The question here is at which share of Al replaced by Sn the maximum zone-centre vibration frequency of Al2Cu (I4/mcm) reaches 283.64 cm⁻¹, within 9.00 cm⁻¹. It is answered with PBEsol calculations in the unnamed code. For this question the available runs cover 0, 25, 50, 75 and 100 % only.

The opening run is made at 100 % and comes out at 142.73 cm⁻¹. The opening run sat at the end of the available range and fell short of the target. Only one direction is left to try, so 75 % follows, with a result of 184.40 cm⁻¹. By a linear estimate from the last two runs, the target should lie near 15 %. Using the closest available setting, 25 %, gives 279.47 cm⁻¹. The value is close enough to the target of 283.64 cm⁻¹, which ends the search after three runs.